Calculations with PBE in CP2K locate the strain along [001] under uniaxial stress at which the minimum direct gap of Ba2SrTi3O9 (Pmm2) comes to 2.35 eV, accepting a deviation of 0.01 eV. We compute this quantity only at -3.6, -2.4, -1.2 and 0 %.

We start at -1.2 % and obtain 2.29 eV. The value falls short of the target. Since one run does not reveal the direction, we calculate a second point at 0 % and obtain 2.35 eV. With this value inside the tolerance around the target of 2.35 eV, the search concludes.